## Screening crystals of space group P6_3/mmc for a target band gap

Using PBE+D4 in CP2K 2026.2, the band gap is calculated for candidates from 9 crystals of space group P6_3/mmc in turn until one lies within 0.060 eV of 1.013 eV. All structures had previously been relaxed with PBEsol.

For each candidate, the mean atomic mass is available in advance:

```
candidate  mean atomic mass (u)
CsLiSe2                      74
LiO                          11
Ag                          108
LiAgF2                       38
RbLiSe2                      63
NaLiSe2                      47
KLiSe2                       51
InCuO2                       53
K5AuAs2                      68
```

The candidates are crystals of space group P6_3/mmc. For such crystals of space group P6_3/mmc, earlier results link a higher mean atomic mass with a smaller band gap in most cases. The choice relies on this link.

The first candidate is Ag, with a band gap of 0.000 eV. The value falls short of the target, so the search moves to a lower mean atomic mass. CsLiSe2, at 74 u, gives 1.055 eV. This is within the tolerance. The search ends after two runs with this crystal.